### Setting the share of As replaced by Sb so that AlAs (NiAs type) has the required longitudinal speed of sound

Find the share of As replaced by Sb that brings the longitudinal speed of sound of AlAs (NiAs type) to 4.74 km/s within 0.10 km/s. Calculations use PBEsol in VASP 6.6.1. Restrict the search to 0, 33.3, 66.7 and 100 %, since these are the only settings at which runs can be carried out.

A first calculation at 66.7 % yields 4.42 km/s. This is too low, and one run does not show which way to go, so a second run is made at 33.3 %. It gives 4.93 km/s. Between the neighbouring settings 33.3 % and 66.7 % the result passes 4.74 km/s, but neither comes within the tolerance. The best available is 33.3 %, giving 4.93 km/s. Drawing a straight line between the two results, the target would be reached at about 46 %.